Which strain along [0001] under uniaxial stress gives FeSbO3 (R3m) an effective electron mass of 2.78 mₑ, within 0.02 mₑ? We answer this with r2SCAN calculations in VASP 6.6.1. The answer has to come from a fixed set of settings, because runs are possible only at -1.5, -0.75, 0, +0.75 and +1.5 %.

We begin at -0.75 %, which gives 2.69 mₑ. That is too low, and one run does not show which way to go, so we try 0 %. It gives 2.77 mₑ. This is within the tolerance, so the search stops here.